For Ag (hcp), we look for the biaxial strain in the (0001) plane that brings the minimum optical phonon frequency to 73.1 cm⁻¹, within 0.5 cm⁻¹. Each run uses revPBE+D3(BJ) in CP2K. The settings we can actually compute are -3, -2, -1 and 0 %, and that is the full list.

We begin with 0 %, which gives 77.0 cm⁻¹. Starting at an end of the range, we get a value that is too high. That leaves one direction to search in. −2 % comes next and gives 72.0 cm⁻¹.

The results at −2 % and 0 % lie on either side of the target, so we pick −1 % in between and get 74.7 cm⁻¹. The results for the neighbouring settings −2 % and −1 % straddle 73.1 cm⁻¹, but neither comes within the tolerance. −2 % is the closer of the two and gives 72.0 cm⁻¹. Joining the two results with a straight line, we reach 73.1 cm⁻¹ at about −1.6 %.